Objective: find the strain along [110] under uniaxial stress at which the volume per atom of NiCu2Ag (I-4m2) reaches 12.716 Å³, within 0.010 Å³. Method: PET-MAD-S 1.6 calculations in UPET 0.3.1. Runs are available only at the following settings: -2.4, -1.2, 0, +1.2 and +2.4 %.

Run 1 at 0 %: 12.664 Å³. The current value is too low. Since stretching a crystal usually gives it more volume, the next run uses +2.4 %. It gives 12.759 Å³. A straight line through the last two runs reaches the target at about +1.3 %. The nearest available setting is +1.2 %, which gives 12.712 Å³. The result meets the target of 12.716 Å³ within tolerance. The search ends after three runs.